# SiGe2Sn (P-4m2): finding the share of Ge replaced by Sb that gives a chosen distance to the site's neighbours

We seek the share of Ge replaced by Sb at which the distance to the site's neighbours of SiGe2Sn (P-4m2) comes to 2.549 Å, within 0.010 Å. Each run is a calculation with GFN1-xTB in tblite. Only the settings 0, 6.25, 12.5 and 25 % can be computed.

At 25 %, the calculation yields 2.761 Å. With the first run at the edge of the range and its value too high, one side of the range is closed. The next run is at 6.25 %. Its value is 2.722 Å.

The value moved toward the target without reaching it. We therefore go on to 0 %, which yields 2.544 Å. With this result the target is met within the tolerance. In total the search took three runs.